# Density of crystals of space group Imm2: search for a target value

This section searches 11 crystals of space group Imm2 for a density of 9.2 g/cm³, within 0.2 g/cm³. Calculations are done individually with VASP 6.6.1, using r2SCAN+rVV10.

Candidates and their known mean atomic masses:

```
candidate  mean atomic mass (u)
SnC3                      38.69
Ta2WMoSe8                106.12
TaMo3Te8                 124.13
Si11Ge3                   37.63
TaMo3S8                   60.44
TaMo3Se8                  91.71
LuAlGaN3                  52.28
Si2GeSn2                  73.24
W3MoTe8                  139.02
SiSn8C                    98.98
TaW3Te8                  146.11
```

Earlier results show that densities of crystals of space group Imm2 mostly rise with their mean atomic masses. The choice of candidates follows this.

Starting with LuAlGaN3, the result is 8.4 g/cm³.

Below target. Next is Si2GeSn2, with a higher mean atomic mass (73.24 u). Result: 4.7 g/cm³.

Contrary to expectation, Si2GeSn2 lies further from the target. Factors other than the mean atomic mass evidently matter, and the search goes on. Since the value is below the target, W3MoTe8 is chosen next for its higher mean atomic mass of 139.02 u. It yields 8.9 g/cm³.

A straight line through the last two results puts the target at a mean atomic mass of about 143.72 u. Of the remaining candidates, TaW3Te8 comes nearest (146.11 u), and it gives 9.3 g/cm³.

This crystal is the one sought, and the search ends.